**Picking one of the films that contain silver by its work function**

Which of 11 films that contain silver has a work function of 3.42 eV, within 0.05 eV? To find out, we calculate the work function for one candidate after another with PBE in Quantum ESPRESSO.

Below is the mean nearest-neighbour distance of every candidate as obtained in earlier calculations.

<table>
<tr><th>candidate</th><th>crystal structure</th><th>film</th><th>mean nearest-neighbour distance (Å)</th></tr>
<tr><td>Ag2PdO2(010)</td><td>Immm</td><td>6.8 Å</td><td>2.154</td></tr>
<tr><td>Ag3Sn(100)</td><td>Pmmn</td><td>4.9 Å</td><td>2.986</td></tr>
<tr><td>LiY3Ag(100)</td><td>–</td><td>8 Å, Li at the surface</td><td>3.041</td></tr>
<tr><td>Cu5Ag2Pt7(11-20)</td><td>–</td><td>10 Å, Ag at the surface</td><td>2.660</td></tr>
<tr><td>CuAgSn(001)</td><td>I4/mmm</td><td>19.2 Å</td><td>2.749</td></tr>
<tr><td>TiAg(0001)</td><td>–</td><td>9 Å, Ag at the surface</td><td>2.821</td></tr>
<tr><td>Ag3Au2Pb5(110)</td><td>–</td><td>13 Å, Au at the surface</td><td>3.104</td></tr>
<tr><td>Al3CuAg(11-20)</td><td>P3m1</td><td>4.3 Å</td><td>2.583</td></tr>
<tr><td>InAgAu3(11-20)</td><td>P3m1</td><td>4.6 Å</td><td>2.799</td></tr>
<tr><td>Al2CuAgAu(001)</td><td>–</td><td>9 Å, Au at the surface</td><td>2.561</td></tr>
<tr><td>Y3Ag2(100)</td><td>–</td><td>8 Å, Ag at the surface</td><td>2.983</td></tr>
</table>

For films that contain silver, earlier results suggest that the mean nearest-neighbour distance and the work function mostly move in opposite directions, so those with a larger mean nearest-neighbour distance tend to have a smaller work function. This guides the choice.

1. A first calculation for Ag2PdO2(010) gives a work function of 5.01 eV.
2. That is too high, so a crystal with a larger mean nearest-neighbour distance is next: Y3Ag2(100), whose mean nearest-neighbour distance is 2.983 Å. It gives 3.39 eV.

With this result the search is complete, as this crystal is the one we set out to find.